The aim was to find the biaxial strain in the (001) plane at which the band gap of ZnBe5O6 (Cm) reached 4.004 eV, within 0.005 eV. Calculations with PBE in Quantum ESPRESSO 7.5 were used. Runs were possible only at -1, 0, +1 and +2 %.

A first calculation at 0 % returned 4.082 eV.
Too high, but one point did not fix the direction. A second run at +2 % gave 4.004 eV.
The result fell inside the tolerance, so no further runs were made. The search took two runs.